This section finds the biaxial strain in the (001) plane at which the minimum direct gap of LiInTe2 (I-42d) comes to 1.390 eV, within 0.005 eV, using calculations with revPBE+D3(BJ) in Quantum ESPRESSO 7.5. All structures used here had previously been relaxed with PBE. Calculations are available only at 0, +1.5, +3 and +4.5 %.

At 0 %, the first calculation gives 1.482 eV. The search began at the end of the range of settings, where the result came out too high. This leaves settings on one side only. With +3 % the calculation gives 1.418 eV. Drawing a straight line through the last two results puts the target near +4.3 %. The run is made at +4.5 %, the nearest available setting, and gives 1.389 eV. The target is reached within the tolerance, and the search finishes here.